Which of 17 crystals of four elements has a density of states near the Fermi level of 0.23 states/eV per atom, within 0.02 states/eV per atom? The density of states near the Fermi level is calculated with HSE06 in the unnamed plane-wave code, one candidate at a time. The calculations use structures relaxed previously with r2SCAN. The mean atomic mass of each candidate is already known:

```
candidate,structure,mean atomic mass (u)
Hf2Ti2C3N,R-3m,63
Ti3NbSi2Ge2,Pmmm,55
Al5Co2NiIr2,P2/m,70
Ti3TaSi2Ge2,Pmmm,66
Ga2In2AsN3,R3m,61
Ba2ScTiO6,Fm-3m,46
Hf2NbVN4,Cm,70
TiTaV2Si4,Pmm2,55
Ti3WSi2Ge2,Pmmm,66
TiNb2CN2,Amm2,46
TaNb2CN2,Amm2,68
Ba2HfNbO6,P4/mmm,64
HfWMoN3,Imm2,83
Nb2VCN2,Amm2,46
Ga2In2Sb3As,R3m,101
Ba2ScSnO6,Fm-3m,53
ZrHfNbN3,P3m1,67
```

Earlier results for crystals of four elements show that those with a higher mean atomic mass mostly have a lower density of states near the Fermi level. This guides the choice of candidates.

Ti3NbSi2Ge2 comes first and gives 0.43 states/eV per atom. Too high, so next comes a crystal with a higher mean atomic mass: Al5Co2NiIr2, at 70 u. It gives 0.23 states/eV per atom. This crystal is the one sought, and the search ends here.